Finding the pressure that gives KLaZr2Se6 (P4/mmm) a chosen lattice parameter c

This search looks for the pressure that gives KLaZr2Se6 (P4/mmm) a lattice parameter c of 10.3767 Å. The tolerance is 0.0100 Å. Each run uses r2SCAN in the unnamed code. Only 0, 1.5, 3, 4.5 and 6 GPa can be used. Other settings are not available for runs.

The search starts at 0 GPa. The result is 10.4002 Å. The value so far is too high. It is known that pressure usually shortens the lattice parameters. The next setting is therefore 1.5 GPa. It gives 10.3396 Å. No setting meets the target. Its value, 10.3767 Å, falls between the results for 0 GPa and 1.5 GPa. These two settings are neighbours. Both miss by more than the tolerance. 0 GPa comes closest, with 10.4002 Å. Linear interpolation puts the target at about 0.6 GPa.